Target: a band gap of 2.562 eV (tolerance 0.007 eV) for MgGeO3 (C2/c), adjusted through the pressure. Method: TPSS, VASP 6.6.1. Prior to these calculations, the crystal structures were relaxed with PBE. Calculations are available only at 0, 1.5, 3, 4.5 and 6 GPa.

The initial calculation at 0 GPa yields 2.461 eV.

An end setting was used first and its value is too low. Only one side is left to search, and 3 GPa comes next, with 2.526 eV.

A straight line through the last two runs reaches the target at about 4.7 GPa. The nearest available setting is 4.5 GPa, which gives 2.561 eV.

The result at 4.5 GPa, 2.561 eV, lies within the tolerance, so the search ends after three runs.

The complete set of runs, in the order performed, is given in the following table.

```
pressure (GPa),band gap (eV)
0,2.461
3,2.526
4.5,2.561
```